I search for the pressure that gives TiN (rock salt) a volume per atom of 8.903 Å³, within 0.020 Å³. The runs use LDA in CP2K. The available runs cover 0, 3, 6, 9 and 12 GPa, with nothing in between.

The first run, at 0 GPa, gives 9.076 Å³. So far the value comes out too high. I choose 6 GPa next because pressure lowers the volume per atom, and it gives 8.915 Å³. It falls within the tolerance, which ends the search after two runs.